To find which of 15 films that contain carbon reaches a surface energy of 1.203 J/m² within 0.100 J/m², we ran PBE calculations in VASP, one candidate at a time. Earlier calculations had given the mean nearest-neighbour distance for every candidate, as shown in the following table.

<table>
<tr><th>candidate</th><th>crystal structure</th><th>film</th><th>mean nearest-neighbour distance (Å)</th></tr>
<tr><td>TaWCO(11-20)</td><td>P3m1</td><td>4.5 Å</td><td>1.97</td></tr>
<tr><td>Ti2Mo2CN(100)</td><td>Imm2</td><td>8.4 Å</td><td>2.02</td></tr>
<tr><td>MoC(11-20)</td><td>WC type</td><td>7.3 Å</td><td>2.12</td></tr>
<tr><td>Ti4CN(100)</td><td>Cmmm</td><td>3.5 Å</td><td>2.04</td></tr>
<tr><td>Nb2WCN2(010)</td><td>Amm2</td><td>4.4 Å</td><td>2.13</td></tr>
<tr><td>ZrTa2C3(001)</td><td>Immm</td><td>19.3 Å</td><td>2.23</td></tr>
<tr><td>PbCO3(010)</td><td>Pnma</td><td>7.9 Å</td><td>1.53</td></tr>
<tr><td>TaNbTeC(100)</td><td>Imm2</td><td>6.4 Å</td><td>2.19</td></tr>
<tr><td>HfSiC2(11-20)</td><td>P6_3mc</td><td>8.3 Å</td><td>1.93</td></tr>
<tr><td>Li2CO3(001)</td><td>C2/c</td><td>11.5 Å</td><td>1.50</td></tr>
<tr><td>Si2CN4(100)</td><td>Aea2</td><td>13.8 Å</td><td>1.49</td></tr>
<tr><td>TiTa2C3(001)</td><td>Immm</td><td>18.8 Å</td><td>2.18</td></tr>
<tr><td>Li2CN2(100)</td><td>I4/mmm</td><td>5.6 Å</td><td>1.55</td></tr>
<tr><td>WMoC(001)</td><td>P2_1/c</td><td>9.1 Å</td><td>2.08</td></tr>
<tr><td>HfNbC2(11-20)</td><td>R-3m</td><td>8.0 Å</td><td>2.17</td></tr>
</table>

Earlier results for films that contain carbon showed that those with a larger mean nearest-neighbour distance mostly have a higher surface energy. This guided the choice of candidates.

A first calculation for Ti2Mo2CN(100) gave 1.964 J/m². Since the result was too high, we chose HfSiC2(11-20), with a smaller mean nearest-neighbour distance (1.93 Å). Its result was 1.234 J/m². The result was within the tolerance, and the search ended with this crystal.